We want to find, among 10 crystals that contain nitrogen, one with a cohesive energy of 3.391 eV/atom, give or take 0.060 eV/atom. Candidates are calculated one after another with Hartree-Fock in VASP 6.6.1. Before these calculations, all structures had been relaxed using r2SCAN. The table below gives the mean atomic mass of each candidate, which is already known.

```
candidate          mean atomic mass (u)
Cd2SiGeN4 (I-4)                      48
SiN (Pnnm)                           21
Si3CN4 (Pm)                          19
GaAlN2 (P3m1)                        31
NaPN2 (I-42d)                        20
AlN (zinc blende)                    20
Mg2SiGeN4 (I-4)                      26
MgCN2 (R-3m)                         16
AlN (rock salt)                      20
Al3InN4 (P-43m)                      31
```

Among crystals that contain nitrogen, a higher mean atomic mass has mostly gone with a lower cohesive energy in earlier results. We use this to choose the next candidate.

We start with Cd2SiGeN4, which gives 2.110 eV/atom.

The value falls short of the target, which points to a lower mean atomic mass. The next candidate is Mg2SiGeN4, with 26 u, giving 2.929 eV/atom.

The result is too low. Choosing a lower mean atomic mass, we take Si3CN4, whose mean atomic mass is 19 u, and get 3.316 eV/atom.

This is below the target, so we move to a crystal with a lower mean atomic mass, namely MgCN2 (16 u), which gives 3.368 eV/atom.

This is the crystal we were looking for, so the search ends here.